Calculations with LDA in VASP 6.6.1 locate the biaxial strain in the (001) plane at which the band gap of CdGeP2 (I-42d) comes to 0.743 eV, accepting a deviation of 0.008 eV. We compute this quantity only at -1, -0.5, 0, +0.5 and +1 %.

We start at 0 % and obtain 0.821 eV.

This is too high, and a single run does not show which way to go, so we add a second run at +1 %, which gives 0.740 eV. With this value inside the tolerance around the target of 0.743 eV, the search concludes.